## Setting the band gap of GeN2 (Pa-3) by adjusting the pressure

Using PBEsol in VASP 6.6.1, we look for the pressure that brings the band gap of GeN2 (Pa-3) to 3.1 eV, within 0.1 eV. Any answer must be taken from the settings that can actually be run, which are 0, 5, 10, 15 and 20 GPa.

At 0 GPa, the first value obtained is 2.4 eV. With the first run at the end of the available range and its result too low, the search can only move one way. Next is 5 GPa, which gives 2.6 eV.

Right direction, not far enough: the next run goes on to 15 GPa and gives 2.9 eV. Drawing a straight line through the last two results puts the target at roughly 21.7 GPa. We therefore run at 20 GPa, the closest setting available, and get 3.1 eV. That is close enough to the target of 3.1 eV, and the search stops after four runs.